Using revPBE+D3(BJ) in Quantum ESPRESSO, we search for the biaxial strain in the (10-10) plane that gives Cd (hcp) a density of states near the Fermi level of 0.231 states/eV per atom, within a tolerance of 0.004 states/eV per atom. For the structures, we relied on a prior relaxation with PBEsol. Calculations can be done at -4.5, -3, -1.5 and 0 % and at no other settings.

Starting at 0 %, we obtain 0.218 states/eV per atom.

We started at the edge of the range and landed too low. From here the search can only go one way, so we try -3 %. This gives 0.302 states/eV per atom.

Between -3 % and 0 % lies the answer, so we go to -1.5 % next. The result is 0.232 states/eV per atom.

That meets the target, so we stop after three runs.